Selecting among crystals of three elements by minimum direct gap

The search looks among 11 crystals of three elements for one with a minimum direct gap of 1.54 eV, within 0.10 eV. Candidates are calculated one by one with BLYP in Quantum ESPRESSO.

Below is the mean nearest-neighbour distance of each candidate, taken from earlier calculations.

```
candidate                  mean nearest-neighbour distance (Å)
SnSiO4 (Cmmm)                                           1.8695
ScNbO4 (P2/c)                                           1.9684
LuNbO4 (P-4m2)                                          2.0699
TiGeO4 (Cmmm)                                           1.9447
HfTiO4 (P-4m2)                                          1.9936
YCuO2 (P6_3/mmc)                                        1.9682
HfSiO4 (Cmmm)                                           1.8787
SrHfO3 (cubic perovskite)                               2.2604
LaOF (P4/nmm)                                           2.5105
LaOF (half-Heusler)                                     2.5257
SiGeO4 (Cmmm)                                           1.8392
```

Among crystals of three elements, a larger mean nearest-neighbour distance has mostly gone with a larger minimum direct gap in earlier results. The search uses this to pick the next candidate.

1. For ScNbO4, the first candidate, the minimum direct gap comes out as 3.38 eV.
2. Since the value is above the target, SnSiO4 is chosen for its smaller mean nearest-neighbour distance of 1.8695 Å. Its result is 1.59 eV.

The search ends with this crystal, which meets the target of 1.54 eV after two runs.